# Which of the films that contain gallium has the minimum direct gap we are after?

We are looking for a crystal with a minimum direct gap of 1.5 eV, within 0.1 eV, among 14 films that contain gallium. The minimum direct gap of each candidate is calculated with PBEsol in the unnamed code, one by one.

From previous calculations, the candidates have these values of mean nearest-neighbour distance:

```
candidate         crystal structure    film  mean nearest-neighbour distance (Å)
Al2Ga2SiO8(001)                C2/m  14.9 Å                                1.783
GaIn3As4(010)                    Cm   8.5 Å                                2.534
AlGaInSb3(100)                 Imm2   4.4 Å                                2.648
AlGaIn2As4(010)                  Cm   6.2 Å                                2.496
GaBiO3(001)                    Pcca  19.8 Å                                1.909
Ga2BSbAs2(11-20)               P3m1   7.8 Å                                2.265
AlGa2In2P5(010)                  Cm   6.0 Å                                2.380
GaInS3(11-20)                   R3c   6.4 Å                                2.322
Al2GaSb3(11-20)                P3m1  10.9 Å                                2.644
Al2GaIn3N6(010)                  Cm   5.0 Å                                1.902
GaInP2(110)                  Pmn2_1  10.7 Å                                2.407
Ga3As2P(11-20)                 P3m1   7.9 Å                                2.383
AlGa2N3(100)                   Imm2   4.7 Å                                1.845
GaAg2BS4(100)                   I-4  11.0 Å                                2.108
```

Among films that contain gallium, a larger mean nearest-neighbour distance has mostly gone together with a smaller minimum direct gap in earlier results. That helps decide which candidate to try.

Ga2BSbAs2(11-20) goes first, and its minimum direct gap comes out at 1.0 eV. The result is below the target, so we turn to a crystal with a smaller mean nearest-neighbour distance, namely Al2GaIn3N6(010) (1.902 Å), which gives 0.6 eV. Contrary to the rule of thumb, Al2GaIn3N6(010) takes us further from the target. The mean nearest-neighbour distance is clearly not the whole story, but the search continues. Since the value falls short, we look for a smaller mean nearest-neighbour distance and choose Al2Ga2SiO8(001), with 1.783 Å. Its result is 1.8 eV. The last two results, joined by a straight line, reach the target at a mean nearest-neighbour distance of about 1.813 Å. Among the remaining crystals, AlGa2N3(100) is nearest with 1.845 Å, giving 1.5 eV. With this result, the search is over: this is the crystal we wanted, found after four runs.